Using the unnamed code at the r2SCAN+rVV10 level, we looked for a crystal among 11 crystals that contain scandium whose band gap is 0.786 eV, within 0.060 eV, one calculation at a time. The formation energy of each candidate is already known from earlier calculations:

| candidate | structure | formation energy (eV/atom) |
|---|---|---|
| Sc2Ge2O5 | P-3m1 | −2.28 |
| ScZnNi | Cmcm | −0.49 |
| YSc2Al3N6 | Cm | −1.62 |
| Y5Sc3In4N12 | I-4m2 | −1.37 |
| Sc3GaO | Pm-3m | −1.70 |
| Sc2PbTe4 | R-3m | −1.11 |
| Sc2TeSe2 | R-3m | −1.73 |
| Sc2GeTe4 | R-3m | −0.98 |
| ScIn2Cu3O6 | C2/m | −1.76 |
| MgSc2N | P6_3/mmc | −1.11 |
| ScAlN2 | Pna2_1 | −1.79 |

Earlier results for crystals that contain scandium suggest that the band gap is mostly smaller where the formation energy is higher, and the search uses this as a guide.

The search starts with Sc2TeSe2, giving 1.311 eV. The value is too high, so the next candidate, Y5Sc3In4N12, has a higher formation energy (−1.37 eV/atom). It yields 0.857 eV. Above the target, hence a higher formation energy: Sc2PbTe4, with −1.11 eV/atom, gives 0.812 eV. So this is the one, and the search is complete after three runs.